The search looks among 12 crystals of space group P3m1 that contain nitrogen for one with a maximum zone-centre phonon frequency without LO shift of 615 cm⁻¹, within 7 cm⁻¹. Candidates are calculated one by one with MACE-MPA-0 in MACE. Known values of the mean atomic mass for all candidates are given below.

| candidate | mean atomic mass (u) |
|---|---|
| HfRuN | 97.9 |
| ZrNbN | 66.0 |
| NbMo3C2N2 | 54.1 |
| YGa4BN6 | 38.6 |
| Ti3W3C2N4 | 64.6 |
| Al4SbAsN2 | 41.6 |
| HfTi3Nb2N6 | 49.3 |
| AlGa2As2N | 55.0 |
| Ta3Nb5N8 | 70.0 |
| ZrTaNb4N6 | 60.7 |
| AlIn3Sb3N | 93.8 |
| ZrHfCrN3 | 60.6 |

Earlier results for crystals of space group P3m1 that contain nitrogen show that those with a higher mean atomic mass mostly have a lower maximum zone-centre phonon frequency without LO shift. This trend guided the choice of candidates.

1. The search starts with AlGa2As2N, which gives 552 cm⁻¹.
2. Too low, so the search moves to a lower mean atomic mass. HfTi3Nb2N6, with 49.3 u, gives 554 cm⁻¹.
3. The target lies above this value, so Al4SbAsN2, at a lower mean atomic mass of 41.6 u, is calculated next: 613 cm⁻¹.

This is the crystal that was looked for, and the search ends.